Using VASP at the mBJ level, we search for the biaxial strain in the (001) plane at which the band gap of SnO2 (rutile) equals 2.884 eV within 0.020 eV. Prior to these calculations, all structures had been relaxed using PBEsol. Calculations could be carried out only at -1.5, 0, +1.5 and +3 %.

An initial calculation at +1.5 % yields 2.735 eV. The result falls short of the target. As the direction of the dependence is not yet known, a further run at +3 % is performed, yielding 2.611 eV. A straight line through the last two runs reaches the target at approximately -0.3 %. The nearest available setting, 0 %, gives 2.877 eV. This falls within the tolerance, and the search is accordingly concluded.